**Biaxial strain in its plane required for a target film height in In2PBr (single layer)**

Calculations with PBEsol in VASP were used to find the biaxial strain in its plane at which the film height of In2PBr (single layer) came to 9.46 Å, to within 0.01 Å. Runs were available for -1.2, 0, +1.2 and +2.4 %, and only for these.

The run at 0 % came first and yielded 9.39 Å.

A second run was made at +1.2 %, because the value was too low and one run did not show the direction. This run gave 9.33 Å.

A linear estimate from the last two runs put the target at about -1.4 %. The run was made at -1.2 %, the closest setting available, and gave 9.46 Å.

This lay close enough to 9.46 Å, and the search was ended after three runs.